At which biaxial strain in the (0001) plane does the mean nearest-neighbour distance of ZrS2 (CdI2 type) reach 2.549 Å, within 0.001 Å? This is answered here by calculations with PBE+D3(BJ) in VASP. For reference, the available settings are -1.5, -1, -0.5 and 0 %, and no others.

A first run is made at 0 %. The result is 2.557 Å. The value so far is too high. Since stretching a crystal usually moves its atoms apart, the next run moves to -1 %, which gives 2.549 Å. The value is now close enough to 2.549 Å, and the search ends after two runs.